Band gap of AlAs (wurtzite) versus thickness of a film with (11-20) faces: search for a target value

The band gap of AlAs (wurtzite) should reach 3.432 eV, within 0.030 eV. The thickness of a film with (11-20) faces needed for this is found by PBE0@PBE calculations in GPAW 26.7.0. The underlying structures come from a prior relaxation with PBE. Only the settings 4, 8.1, 12.1 and 16.2 Å are accessible to the calculations.

Starting at 12.1 Å, the result is 2.885 eV. This is too low, and one run does not show which way to go. A second run at 8.1 Å gives 3.056 eV.

The direction was right, the step too short. A run further on, at 4 Å, gives 3.442 eV. This satisfies the target within tolerance, and the search ends.

The runs described above are collected below in the order performed.

```
thickness (Å)  band gap (eV)
12.1                   2.885
8.1                    3.056
4                      3.442
```